At what biaxial strain in the (111) plane does the isotopically pure lattice thermal conductivity at 300 K of SrO (rock salt) come to 11.8 W/(m K), within 0.3 W/(m K)? To answer this, we ran calculations with PBEsol in VASP at a sequence of settings. Our runs are restricted to -1, -0.5, 0, +0.5 and +1 %, which means any answer must come from among these points.

The search opened with a run at 0 %, which gave 12.4 W/(m K).
The result lay too high. To learn which way to move, we ran a second calculation at −1 %, giving 14.3 W/(m K).
A linear estimate from the latest two points places the target at roughly +0.32 %, and the run at the nearest setting, +0.5 %, returned 11.1 W/(m K).
The settings 0 % and +0.5 % are neighbours, and the target of 11.8 W/(m K) lies between their results, yet both miss it by more than the tolerance allows. The closest result came from 0 %, at 12.4 W/(m K), and a linear interpolation suggests the target would be reached at about +0.23 %.